The search covers 12 crystals of two elements and stops at one whose density is 5.181 g/cm³, within 0.100 g/cm³. Calculations use GFN1-xTB in tblite 0.8.0, one candidate per run. For all candidates, the mean atomic mass is known beforehand:

```
candidate,mean atomic mass (u)
Si5Sn (Pm),43.19
Si3Sn2 (R-3m),64.33
SiSn (Pm),73.40
GeSn (Pmm2),95.67
AlP (rock salt),28.98
AlIr7 (Fm-3m),171.57
Si7Sn (P-43m),39.41
SiC3 (Imm2),16.03
SnC7 (P3m1),25.35
AgCl (wurtzite),71.66
Ag2Cl3 (R-3c),64.42
CuCl (rock salt),49.50
```

Earlier results for crystals of two elements show that those with a higher mean atomic mass mostly have a higher density. The search uses this to choose the next candidate. First calculated is Si5Sn. Its density comes out as 3.073 g/cm³. The result lies below the target. Next is Ag2Cl3, whose mean atomic mass of 64.42 u is higher, and the calculation gives 4.566 g/cm³. Drawing a straight line through the last two results places the target near a mean atomic mass of 73.17 u. Next is SiSn (73.40 u), which gives 4.690 g/cm³. The result is too low, so the next candidate has a higher mean atomic mass: GeSn, with 95.67 u. It gives 5.606 g/cm³. Result of the search: no match. Over four runs, the computed values together with the search rule have placed the expected mean atomic mass between 73.40 u and 95.67 u, and no untried candidate is in that range. The closest value obtained is 5.606 g/cm³ for GeSn.